# Search among films with (110) faces for a wanted electron affinity

One candidate at a time, the electron affinity is calculated with PBE+D4 in CP2K until one of 14 films with (110) faces gives 1.06 eV within 0.10 eV. Candidates and their band gap from prior calculations:

| candidate | crystal structure | film | band gap (eV) |
|---|---|---|---|
| RbH(110) | rock salt | 4.2 Å | 2.33 |
| SrH2(110) | fluorite | 10.4 Å | 1.38 |
| Cd3Se2S(110) | – | 13 Å, S at the surface | 1.14 |
| In5Sb2P3(110) | – | 10 Å, Sb at the surface | 0.17 |
| InP(110) | – | 10 Å, P at the surface | 1.09 |
| LiH(110) | rock salt | 7.0 Å | 3.07 |
| In5P3N2(110) | – | 10 Å, N at the surface | 0.19 |
| SrCaSbI(110) | P4/mmm | 6.6 Å | 0.90 |
| KCl(110) | CsCl type | 8.1 Å | 4.14 |
| In5As2P3(110) | – | 10 Å, As at the surface | 0.92 |
| CaSO4(110) | F-43m | 9.0 Å | 3.92 |
| GaP(110) | zinc blende | 9.6 Å | 1.03 |
| CdSe(110) | zinc blende | 8.7 Å | 1.41 |
| Cd3TeSe2(110) | – | 13 Å, Te at the surface | 0.92 |

Earlier results for films with (110) faces show that a larger band gap mostly goes with a smaller electron affinity. This guides the choice of the next candidate. Run 1: In5As2P3(110). Result 3.82 eV. A larger band gap should lower the result. Candidate LiH(110) (3.07 eV) gives 1.10 eV. This crystal meets the target within tolerance, found after two runs. End of search.